### Looking through crystals of three elements for a set band gap

Which of 10 crystals of three elements has a band gap of 1.8 eV, within 0.1 eV? The band gap is calculated with LDA in ABINIT 10.8.3, one candidate at a time. Before these calculations, the structures had already been relaxed with PBEsol.

The mean atomic mass of each candidate is known in advance, as the table shows:

| candidate | mean atomic mass (u) |
|---|---|
| BaMg2Sb2 (P-3m1) | 85.89 |
| RuWO5 (Amm2) | 52.13 |
| SnPbO3 (cubic perovskite) | 74.78 |
| ZnGeO2 (Pm) | 42.50 |
| Ga4SbAs3 (P3m1) | 78.18 |
| ScNbO4 (Cmmm) | 33.64 |
| K3TaO8 (I-42m) | 35.52 |
| Al2GaSb3 (I-4m2) | 81.49 |
| AgBiS2 (R-3m) | 95.24 |
| TaSbO5 (Amm2) | 54.67 |

In earlier results for crystals of three elements, those with a higher mean atomic mass mostly had a smaller band gap. This rule shapes which candidate comes next. The first calculation is for Al2GaSb3. It yields 0.6 eV. The result is too low. The next pick is RuWO5, with a lower mean atomic mass of 52.13 u. It returns 0.0 eV. With RuWO5, the value went the wrong way. The mean atomic mass clearly does not tell the whole story. We continue. Since the value is too low, we choose ScNbO4, with a lower mean atomic mass of 33.64 u, and obtain 2.1 eV. Drawing a straight line through the last two results suggests a mean atomic mass of about 36.28 u. Next is K3TaO8, which comes nearest with 35.52 u. It returns 3.0 eV. The guide misleads here. The result for K3TaO8 moved away from the target, showing that the mean atomic mass is not everything. We keep going. As the result is too high, ZnGeO2 is calculated next, its mean atomic mass of 42.50 u being higher. It yields 1.7 eV. The result falls within the tolerance. This is the crystal the search set out to find.